This search asks which of 12 crystals that contain boron has a cohesive energy of 3.37 eV/atom to within 0.04 eV/atom. Candidates are calculated one by one with Hartree-Fock, using VASP 6.6.1. Before these calculations, all structures had been relaxed with r2SCAN. The mean atomic mass is already known for every candidate and is listed below.

| candidate | mean atomic mass (u) |
|---|---|
| B4AsP3 (Cm) | 26 |
| AlInBP3 (Cm) | 41 |
| BAs (wurtzite) | 43 |
| AgSiBO4 (I-4) | 30 |
| AlInBAs3 (Cm) | 63 |
| B6SbP5 (P31m) | 28 |
| LiBS2 (I-42d) | 20 |
| B3Sb2P (Cmc2_1) | 51 |
| BP (wurtzite) | 21 |
| AgGeBO4 (I-4) | 36 |
| CuBS2 (I-42d) | 35 |
| B2AsP (Cm) | 32 |

The choice is guided by a trend seen in earlier results for crystals that contain boron: a higher mean atomic mass mostly means a lower cohesive energy.

For BAs, the first candidate, the cohesive energy is 2.77 eV/atom. The result is below the target. Next is B6SbP5, with a lower mean atomic mass of 28 u, which gives 3.12 eV/atom. Since the value is too low, we move to BP, which has a lower mean atomic mass (21 u). The result is 3.39 eV/atom. The search ends here, since this crystal is the one sought.